We calculate the mean nearest-neighbour distance of KLaRu2O6 (P4/mmm) with PBEsol in Quantum ESPRESSO at several values of the biaxial strain in the (001) plane until it equals 2.0891 Å within 0.0020 Å. The calculations can be run at -3, -1.5, 0, +1.5 and +3 % and at no other setting.

The run at -1.5 % comes out at 2.0836 Å. Value too low. Since stretching a crystal usually moves its atoms apart, next: 0 %, giving 2.0893 Å. The target of 2.0891 Å is met within the tolerance, and the search stops here.